Among 9 crystals of space group P4/mmm that contain lead, we look for a Young's modulus of 76.31 GPa, within 0.80 GPa. The Young's modulus of each candidate is calculated in turn, with PBEsol in Quantum ESPRESSO 7.5. Before starting, it helps to look at what is already known. The mean nearest-neighbour distance of each candidate has been calculated before and is given below.

```
candidate  mean nearest-neighbour distance (Å)
SrPbSe2                                 3.0750
CaPbSe2                                 2.9966
CaPbS2                                  2.8887
ZrTiPb2O6                               2.1481
Pb2TeS                                  3.0948
BaPbSe2                                 3.1716
LaPbS2                                  2.9273
BaPbF4                                  2.5865
Mg4GePb                                 2.8263
```

Earlier results for crystals of space group P4/mmm that contain lead suggest a trend: a larger mean nearest-neighbour distance usually comes with a lower Young's modulus. The choice of candidates follows this trend.

We start with BaPbSe2. Its Young's modulus is 58.45 GPa. That is too low, so we turn to a crystal with a smaller mean nearest-neighbour distance: SrPbSe2, with 3.0750 Å. It gives 67.72 GPa. From the last two results, a straight line suggests a mean nearest-neighbour distance of roughly 2.9855 Å. Among the candidates still open, CaPbSe2 is closest with 2.9966 Å. It gives 75.66 GPa. This crystal meets the target of 76.31 GPa within the tolerance, so it is the one we were looking for. The search took three runs.